For GaN (rock salt), the share of Ga replaced by Ti is sought at which the density equals 7.39 g/cm³ within 0.09 g/cm³. The search uses PET-OMAD-S as implemented in UPET. It should be borne in mind that the workflow permits runs at 0, 25, 50, 75 and 100 % alone.

Starting at 75 % yields 5.97 g/cm³. The value is too low. With only one point there is no indication of direction, so a second run follows at 25 %, giving 6.83 g/cm³. The last step went the right way but not far enough, so the next run is at 0 %, further on. It gives 7.39 g/cm³. This is within tolerance of the target, so the search ends here.